# Finding the biaxial strain in the (001) plane that gives AlAg2BS4 (I-4) its target in-plane stress

We want the biaxial strain in the (001) plane at which the in-plane stress of AlAg2BS4 (I-4) comes to 0.986 GPa, give or take 0.100 GPa. Calculations with PBEsol in ABINIT 10.8.3 should tell us. For this study, runs are limited to -1.5, -0.75, +0.75 and +1.5 %, with nothing in between.

At −1.5 %, the first result is −1.362 GPa.

So far the result is too low. We know that more stretching needs more tensile stress, so that points to −0.75 % as the next setting. It gives −0.662 GPa.

A linear estimate from the last two points puts the target near +1.02 %, so we run the closest setting, +0.75 %, and get 0.620 GPa.

From the last two runs, a linear estimate lands at about +1.18 %. The closest setting we can use is +1.5 %. Result: 1.205 GPa.

Between +0.75 % and +1.5 % the result crosses 0.986 GPa, but there is no setting in between, and neither end is close enough. We report +1.5 %, which gives 1.205 GPa. A linear estimate places the target near +1.22 %.